Using GPAW 26.7.0 at the TASK level, I search 15 crystals that contain tellurium for a band gap of 4.0 eV, with a tolerance of 0.1 eV, calculating one candidate at a time. For the crystal structures, I relied on a prior relaxation performed with r2SCAN.

For guidance, the table below gives the known mean atomic mass of each candidate.

```
candidate       structure  mean atomic mass (u)
MgTe            rock salt                 75.95
Ge3Te2Se             C2/m                 92.01
Zn3BeTe4            P-43m                 89.44
TiRuTe       half-Heusler                 92.18
ZrRuTe       half-Heusler                106.63
Na3TeF              Pm-3m                 43.11
In4TeS3              P2_1                 85.38
Be4Te3Se            P-4m2                 62.23
ReTeS               F-43m                115.29
Cd3TeS2             I-4m2                 88.16
MgTe            NiAs type                 75.95
InCu2BTe4             I-4                 95.39
Li2Te        antifluorite                 47.16
AlAgSiTe3Se            P1                 89.24
SnTe            rock salt                123.16
```

In earlier results for crystals that contain tellurium, candidates with a higher mean atomic mass mostly showed a smaller band gap. I choose the next candidate accordingly. The first candidate is MgTe (rock salt), for which I obtain 2.4 eV. With the result below the target, I move to Li2Te, whose mean atomic mass of 47.16 u is lower. The calculation gives 4.0 eV. The value agrees with 4.0 eV within the tolerance, so this crystal is the answer to the search.